### Selection from point defects in crystals that contain nitrogen on the basis of change in volume per atom

The aim was to find which of 11 point defects in crystals that contain nitrogen has a change in volume per atom of 1.70 % to within 0.30 %. Candidates were calculated one after another with VASP 6.6.1 at the r2SCAN level.

Below, the distance to the site's neighbours known from earlier calculations is tabulated for each of the candidates.

```
candidate,crystal structure,defect,mean distance to neighbours (Å)
TaWN2,P-6m2,"P-doped, cell of 36 atoms",2.35
AlBPN,P3m1,"Si-doped, cell of 36 atoms",1.78
YSc5N6,Pmmm,"Ti-doped, cell of 24 atoms",2.18
Ge2SiN4,R3m,"B-doped, cell of 28 atoms",1.73
HfTi2CN2,P-3m1,"Mo-doped, cell of 24 atoms",2.23
ZrHf3N4,P4/mmm,"B-doped, cell of 32 atoms",2.27
NbN,NiAs type,25% F,2.54
Ta2NbN3,P-6,25% Zr,2.12
Ta2Nb2CN3,Cm,25% Bi,2.43
In4SbAs2N,Pmm2,12.5% C,2.20
ZrHf3Nb4N8,P-6m2,"O-doped, cell of 32 atoms",2.28
```

The choice of the next candidate was based on earlier results for point defects in crystals that contain nitrogen, according to which a larger distance to the site's neighbours is mostly accompanied by a larger change in volume per atom. For NbN with 25% F, the first candidate, the change in volume per atom was calculated as 8.15 %. As the value was too high, Ta2NbN3 with 25% Zr was taken next because of its smaller distance to the site's neighbours of 2.12 Å. A value of 1.72 % was obtained. Since this result lies within the tolerance, the search was concluded with this crystal.